Here the pressure is varied until the calculated minimum direct gap of WMoSe2S2 (R3m) lies within 0.004 eV of 1.552 eV. All runs use PBE+D3(BJ) in VASP 6.6.1. No runs can be made between the listed settings, which are 0, 1, 2 and 3 GPa.

The initial run is made at 0 GPa and returns 1.490 eV. With the starting setting at the edge of what is available and its result below the target, the search can only proceed in one direction. It moves to 2 GPa, where the calculation returns 1.550 eV. The result is within the tolerance, so the workflow accepts it and stops the search.